We want to know the biaxial strain in the (001) plane at which GaInTe2 (I222) has a volume per atom of 30.0 Å³, to within 0.1 Å³. The runs below were done with PET-MAD-S 1.6 in UPET 0.3.1. Calculations are available only at the following settings: -4.5, -3, -1.5 and 0 %.

We start at -4.5 %, which gives 29.5 Å³.

Given that the value is too low and that stretching a crystal usually gives it more volume, the appropriate next setting is -1.5 %. It yields 30.4 Å³.

A straight line through the last two runs reaches the target at about -2.8 %. The nearest setting available is -3 %, which gives 30.0 Å³.

With this result the target of 30.0 Å³ is met, and the search ends.